The task was to identify which of 9 crystals that contain nitrogen has an effective electron mass of 0.397 mₑ within 0.009 mₑ. The effective electron mass was computed successively for individual candidates with PBEsol in VASP.

For each candidate, the minimum direct gap is already available from earlier calculations and is given in the table below.

```
candidate           minimum direct gap (eV)
Mg3CdSi2Ge2N8 (P1)                     2.81
Y4AlGaIn4N10 (Pm)                      1.59
ScAl2GaN4 (P-42m)                      3.35
ScAl2GaN4 (Cm)                         3.25
Al2AsN (Cm)                            1.65
AlB3N4 (P-43m)                         3.43
YIn4N5 (R-3m)                          0.52
KN3 (P4/mmm)                           3.54
Al2Ga3N5 (Imm2)                        2.55
```

Earlier results for crystals that contain nitrogen show that those with a larger minimum direct gap mostly have a larger effective electron mass. This trend was used to guide the choice among the candidates. For ScAl2GaN4 (P-42m), the first candidate, the calculation yields 0.312 mₑ. With the value below the target, the search moved to KN3, a crystal with a larger minimum direct gap (3.54 eV), which gives 0.691 mₑ. Fitting a straight line to the last two points, the target corresponds to a minimum direct gap near 3.39 eV. AlB3N4, at 3.43 eV, is the nearest candidate left and yields 0.401 mₑ. As this value matches the target within the tolerance, the search ends with this crystal, after three runs in total.